In this exercise we search among 14 crystals of three elements for one whose minimum direct gap is 1.61 eV within 0.20 eV. Each candidate is calculated in turn with PBEsol in GPAW. The calculations were done on structures relaxed beforehand with a separate method, r2SCAN. The mean atomic mass is already known for every candidate and is listed in the table below.

\begin{tabular}{lr}
\hline
candidate & mean atomic mass (u) \\
\hline
CaCo2O4 (Pnma) & 31.7 \\
Cs3PdF5 (P4/mbm) & 66.7 \\
CsCdBr3 (P6\_3/mmc) & 97.0 \\
AlInAs2 (P3m1) & 72.9 \\
HfSi3O8 (Fmm2) & 32.6 \\
Si3GeO8 (Fmm2) & 23.7 \\
SnSe2O6 (Pa-3) & 41.4 \\
LiInSe2 (I-42d) & 69.9 \\
ScAl3N4 (Cm) & 22.7 \\
AlIn3P4 (Pm) & 61.9 \\
Zn3Te2Se (C222) & 88.4 \\
NaInSe2 (R-3m) & 73.9 \\
K6Si2O7 (P2\_1/c) & 26.9 \\
MgSiO3 (R3c) & 20.1 \\
\hline
\end{tabular}

Earlier results for crystals of three elements show that mean atomic mass and minimum direct gap mostly move in opposite directions, so that a higher mean atomic mass tends to go with a smaller value of minimum direct gap. We use this to guide the choice among the candidates. The search opens with HfSi3O8, whose minimum direct gap is 5.25 eV. Since the result is too high, we choose NaInSe2, whose mean atomic mass of 73.9 u is higher. The calculation gives 1.20 eV. A straight line through the last two results puts the target at a mean atomic mass of about 69.7 u. Of the candidates left, LiInSe2 comes nearest with 69.9 u, and it gives 1.60 eV. We have therefore found the crystal we were looking for, after three runs in total.